The biaxial strain in the (0001) plane is sought at which Li2NbBiO6 (R3) has a density of 5.338 g/cm³, with a tolerance of 0.020 g/cm³. Calculations with PBE in VASP decide the question. The set of permitted settings is restricted to 0, +1.2, +2.4 and +3.6 %.

The first run, at 0 %, gives 5.558 g/cm³. Present result: too high. Relevant relation: stretching a crystal usually lowers its density. Next setting: +2.4 %. Result at +2.4 %: 5.332 g/cm³. The result lies within the tolerance, so the search ends here.